### Matching a target effective electron mass among crystals that contain hafnium

The question is which of 10 crystals that contain hafnium has an effective electron mass of 0.868 mₑ, within 0.030 mₑ. To answer it, the effective electron mass is calculated with PBE in PySCF, one candidate after the other. These calculations start from structures that had already been relaxed with PBEsol.

The minimum direct gap of each candidate is known from earlier calculations and is listed below.

```
candidate      structure  minimum direct gap (eV)
Zr3HfS8            P-43m                    0.905
SrHf2PbS6           Amm2                    1.059
HfPtSi      half-Heusler                    2.261
SrHf2PbO6           Amm2                    3.585
BaHf2PbO6           Pmm2                    3.814
Sr2HfPbO6         P4/mmm                    1.386
Zr3HfO8            P-43m                    4.283
HfTiPb2O6           P4mm                    1.967
SrHf2PbSe6          Amm2                    0.537
BaSrHfTiO6         F-43m                    2.471
```

The choice here is guided by earlier results for crystals that contain hafnium: a larger minimum direct gap mostly comes with a larger effective electron mass.

The first candidate is Zr3HfO8, and its effective electron mass comes out as 1.210 mₑ.

This is too high, so a crystal with a smaller minimum direct gap is tried next: BaSrHfTiO6, whose minimum direct gap is 2.471 eV. It gives 0.619 mₑ.

Next comes SrHf2PbO6, whose minimum direct gap of 3.585 eV is closest to the linear estimate of 3.234 eV. Its result is 0.738 mₑ.

The result lies below the target. The next candidate therefore has a larger minimum direct gap: BaHf2PbO6, at 3.814 eV, which gives 0.855 mₑ.

This crystal meets the target within the tolerance, which ends the search after four runs.